At which strain along [010] under uniaxial stress does the band gap of AlGa2N3 (Imm2) come to 3.690 eV, within 0.007 eV? Calculations with HSE06@PBE, run in GPAW 26.7.0, are used to settle this. Structural relaxation was carried out earlier with r2SCAN, and the relaxed structures served as input for these calculations. Calculations are limited to a fixed set of settings, namely -1, 0, +1 and +2 %.

A first calculation at +1 % yields 3.749 eV.

This is too high, and a single run does not show which way the setting should move, so a second run follows at +2 %. It gives 3.692 eV.

The result is within the tolerance, so the workflow accepts it and stops the search.